For MgCN2 (R-3m), the strain along [0001] under uniaxial stress is sought at which the band gap equals 3.771 eV to within 0.010 eV. The runs were made in VASP 6.6.1 with rev-vdW-DF2. Runs are possible at -3, -2, -1 and 0 % and at no other settings.

A first run was made at 0 %, giving 3.674 eV. Since the first run, at an extreme setting, gave a value that was too low, the settings on one side only are left. The next run is made with -1 %, giving 3.768 eV. The tolerance is met, so the search is ended here.